We determine, with PBE in GPAW 26.7.0, the biaxial strain in the (111) plane at which CsKTeCl6 (F-43m) attains a mean nearest-neighbour distance of 2.7926 Å to within 0.0007 Å. Calculations are available only at 0, +1.5, +3 and +4.5 %.

At 0 %, the result is 2.8225 Å. The first run, at an extreme setting, gave a value too high, so only settings on one side remain. +1.5 % is next and gives 2.8148 Å. A linear estimate from the last two runs points to about +5.8 %. We run the nearest setting, +4.5 %, and obtain 2.7913 Å. The target lies between the results at +1.5 % and +4.5 %, so +3 % is tried next. It gives 2.7947 Å. No available setting reaches the target of 2.7926 Å within tolerance. The results for the neighbours +3 % and +4.5 % lie on either side, with +4.5 % closest at 2.7913 Å. A straight line between them meets the target at about +3.9 %.